Locating a target ionisation energy among films that contain vanadium

For a set of 13 films that contain vanadium, a candidate with an ionisation energy of 3.9 eV, within 0.1 eV, was sought. The calculations were performed with GPAW 26.7.0 and PBEsol, one candidate at a time. The mean nearest-neighbour distance of each candidate, as known from earlier calculations, is listed in the following table.

| candidate | crystal structure | film | mean nearest-neighbour distance (Å) |
|---|---|---|---|
| NbVO5(010) | Cm | 9.3 Å | 1.7341 |
| VBS4(100) | I-4 | 5.0 Å | 1.9808 |
| Cs2LiVS4(100) | Fddd | 7.3 Å | 2.4658 |
| V4GaS8(001) | F-43m | 4.8 Å | 2.2771 |
| VGaC2(11-20) | P6_3mc | 5.0 Å | 1.8831 |
| V2O5(010) | Pmmn | 17.3 Å | 1.6913 |
| VNiTe4(010) | P2_1/m | 7.2 Å | 2.4898 |
| Hf3V2O10(001) | – | 8 Å, V at the surface | 1.9005 |
| TaVO5(010) | P2_1/m | 5.6 Å | 1.7699 |
| YVO4(110) | I4_1/amd | 5.0 Å | 1.7946 |
| BiVO4(001) | I4_1/a | 11.6 Å | 1.8183 |
| VMnSi2(100) | P2_1 | 4.6 Å | 2.2217 |
| YVPb2O6(010) | Amm2 | 12.4 Å | 1.9699 |

Among films that contain vanadium, a larger mean nearest-neighbour distance has been found in earlier results to go mostly with a lower ionisation energy, and the selection was guided accordingly.

For NbVO5(010), the first candidate, the ionisation energy was calculated as 6.7 eV.

The value being above the target, the next candidate was Cs2LiVS4(100), which has a larger mean nearest-neighbour distance (2.4658 Å). It gave 3.9 eV.

This crystal matches the target of 3.9 eV within the tolerance and was accordingly taken as the result of the search.